Target: a minimum direct gap of 1.5 eV, within 0.1 eV, among 12 crystals that contain gallium. Candidates are calculated one at a time with PBEsol in SIESTA. Previously calculated formation energies of the candidates are as follows.

\begin{tabular}{lrr}
\hline
candidate & structure & formation energy (eV/atom) \\
\hline
GaIn3O6 & Cm & -1.71 \\
ZnGa2Te4 & I-4 & -0.31 \\
GaInS3 & C2/m & -0.59 \\
AlGa5As4P2 & R3 & -0.36 \\
Sc2Al3GaN6 & Cm & -1.54 \\
Al3Ga2Sb4As & Imm2 & -0.17 \\
YGa3B4O12 & R32 & -2.46 \\
Lu2GaInO6 & P-6m2 & -2.73 \\
Ga3InN4 & Cm & -0.55 \\
YSc2Ga2N5 & R3m & -1.43 \\
GaInCu2O4 & P-3m1 & -1.20 \\
AlGaO3 & Pnma & -2.45 \\
\hline
\end{tabular}

For crystals that contain gallium, earlier results indicate that minimum direct gaps mostly fall as formation energies rise. Candidates are chosen accordingly. First candidate: YGa3B4O12. Its minimum direct gap is 4.9 eV. Above target. Al3Ga2Sb4As, whose formation energy is higher at -0.17 eV/atom, gives 0.5 eV. By a linear estimate from the last two results, the target lies at about -0.69 eV/atom in formation energy. Next is GaInS3 (-0.59 eV/atom): 0.2 eV. GaInS3 moves the value away from the target. The rule of thumb fails here, and formation energy is not the only factor. The search continues. Since the value was below the target, the search moved to a lower formation energy with Sc2Al3GaN6, at -1.54 eV/atom, which gave 1.6 eV. This crystal matches the target of 1.5 eV. The search ends after four runs.